Our question: which of 10 crystals of space group Pm has a volume per atom of 12.0 Å³, within 0.5 Å³? We calculate the volume per atom for one candidate at a time, with PBE+D4 in CP2K. The table below lists the mean atomic mass of each candidate. These values are already known.

| candidate | mean atomic mass (u) |
|---|---|
| Al3GaSb2AsP | 63 |
| Al2GaInSb4 | 91 |
| GaInSbAs | 95 |
| GaIn7As8 | 92 |
| GaInSbN | 80 |
| CsLaAl2As2 | 79 |
| Al2GaInN4 | 37 |
| Ga3InAs2P2 | 67 |
| Cd10Te8SeS | 113 |
| In6As5P | 91 |

In earlier results for crystals of space group Pm, mean atomic mass and volume per atom mostly rise together. So we pick candidates by their mean atomic mass.

Our first calculation is for CsLaAl2As2. It gives 34.0 Å³. Since the value exceeds the target, the next candidate should have a lower mean atomic mass. This is Al2GaInN4, at 37 u, which yields 11.9 Å³. So this is the crystal that matches the target of 12.0 Å³. The search ends.